The goal here is to find the biaxial strain in the (100) plane at which HfNbC2 (P4/mmm) has a density of 10.36 g/cm³, within 0.02 g/cm³. We answer this with PET-MAD-S 1.6, using UPET 0.3.1. Calculations are available at -1.6, -0.8, 0, +0.8 and +1.6 % and at no other settings.

The search begins with a run at 0 %, which gives 10.43 g/cm³. We know that stretching a crystal usually lowers its density. With the current value too high, this points to +1.6 % as the next setting, which gives 10.19 g/cm³. A straight line through the last two runs reaches the target at about +0.47 %. The nearest available setting is +0.8 %, which gives 10.31 g/cm³. Here the search stops without success. The results for the neighbouring settings 0 % and +0.8 % fall on opposite sides of 10.36 g/cm³, and both miss the tolerance. The closer one is +0.8 %, at 10.31 g/cm³. A straight-line estimate between them gives about +0.47 %.